For 10 crystals that contain magnesium, the elastic constant C13 is calculated successively with LDA in the unnamed code until one is found with a value of 43.7 GPa, within 4.0 GPa.

For each candidate the mean nearest-neighbour distance is known from prior calculations, as set out below.

| candidate | structure | mean nearest-neighbour distance (Å) |
|---|---|---|
| Na2MgCd | P6_3/mmc | 3.0129 |
| MgSc4Al2Cd | R-3m | 2.9146 |
| MgZn4CdSe6 | P3m1 | 2.4453 |
| Mg5CdSe6 | P3m1 | 2.5489 |
| MgO | wurtzite | 1.9508 |
| MgSnN2 | R3m | 2.0292 |
| MgCl2 | R-3m | 2.4683 |
| MgTiO3 | R-3 | 1.8838 |
| MgSiN2 | R3m | 1.7698 |
| Mg6TeSe3S2 | P3m1 | 2.5008 |

For crystals that contain magnesium, the elastic constant C13 has been found in most cases to decrease as the mean nearest-neighbour distance increases, which informs the selection of the next candidate.

The search begins with MgSnN2, for which the calculation gives 64.9 GPa.

The value lies above the target. The next candidate is therefore MgCl2, with a larger mean nearest-neighbour distance of 2.4683 Å, and its calculation yields 9.3 GPa.

As the result is too low, MgZn4CdSe6 is chosen next, its mean nearest-neighbour distance of 2.4453 Å being smaller. It produces 41.5 GPa.

At 41.5 GPa, the value obtained for MgZn4CdSe6 meets the target, and the search concludes after three runs.